Searching among crystals of space group Cm for a wanted shear modulus

I tried to identify which of 13 crystals of space group Cm has a shear modulus matching 35 GPa within 2 GPa. For this I ran MACE-MPA-0+D3(BJ) calculations in MACE 0.3.16, one candidate at a time.

I started from earlier calculations of the volume per atom, which I collected for all candidates in this table:

```
candidate       volume per atom (Å³)
Ga6Sb3As2P                    25.228
Ga2TeSe                       26.914
Ba2Zr3HfSn2O12                14.966
ZrSn2Se3S3                    24.060
Al6GaP7                       20.162
CaMg2ZnCd2Se6                 27.780
Cd4TeSe2S                     29.453
AlGa3In2N6                    12.476
ScAl3O6                       10.116
GeSnBi4Te8                    32.601
Sb4AsTe4Br                    30.558
WMo2Se6                       20.267
ZrTiPb2O6                     13.991
```

Since earlier results for crystals of space group Cm show that a larger volume per atom mostly means a lower shear modulus, I used the volume per atom to decide where to look next.

1. I began the search with Al6GaP7 and obtained 43 GPa.
2. This was too high, so I chose a crystal with a larger volume per atom next: ZrSn2Se3S3, whose volume per atom is 24.060 Å³. It gave 18 GPa.
3. I drew a straight line through my last two results, which reaches the target at a volume per atom of roughly 21.409 Å³. I therefore chose WMo2Se6, whose volume per atom is 20.267 Å³, and got 35 GPa.

That meets the target of 35 GPa within the tolerance, so this is the crystal I wanted, found after three runs.